The target is a minimum direct gap of 3.14 eV, within 0.10 eV. The candidates are 13 crystals that contain gallium. They are calculated one after the other with optB88-vdW in CP2K 2026.2.

Below are the candidates with their mean nearest-neighbour distance, taken from earlier calculations.

```
candidate    structure  mean nearest-neighbour distance (Å)
GaInSe2         P6_3mc                               2.6076
GaBAs2           P-4m2                               2.2477
GaInAsCl           R3m                               2.6433
GaP        zinc blende                               2.3915
Ga5As4P           Imm2                               2.4580
GaAlN2            P3m1                               1.9184
GaN           wurtzite                               1.9741
K2GaInS4           I-4                               2.5475
Al2GaAs3         I-4m2                               2.4845
Al2GaP3          I-4m2                               2.3802
Al2GaN3          I-4m2                               1.9144
GaN        zinc blende                               1.9775
LuGaN2            R-3m                               2.2486
```

Earlier results for crystals that contain gallium show that a larger mean nearest-neighbour distance mostly goes with a smaller minimum direct gap. This guides the choice among these candidates. For the first candidate, Ga5As4P, the minimum direct gap is 0.16 eV. Below target. We move to a smaller mean nearest-neighbour distance and calculate Al2GaN3, at 1.9144 Å. This gives 3.14 eV. This crystal meets the target. No further candidates are needed.